The task is to find the biaxial strain in the (001) plane at which Y2Sc2InN5 (I4/mmm) has a density of 5.64 g/cm³, within 0.01 g/cm³. I use PBE in VASP 6.6.1 for the calculations. Runs are available at -0.5, 0, +0.5 and +1 % and at no other setting.

I start at 0 % and get 5.68 g/cm³. The value so far is too high. Since stretching a crystal usually lowers its density, I know which side to search on, and I try +1 % next. It gives 5.60 g/cm³. According to a linear estimate from the last two runs, about +0.50 % should hit the target. The nearest available choice is +0.5 %. It yields 5.64 g/cm³. That is close enough to 5.64 g/cm³, and the search ends.

I summarize the runs described so far in this table, keeping the order in which they were done.

| strain (%) | density (g/cm³) |
|---|---|
| 0 | 5.68 |
| 1 | 5.60 |
| 0.5 | 5.64 |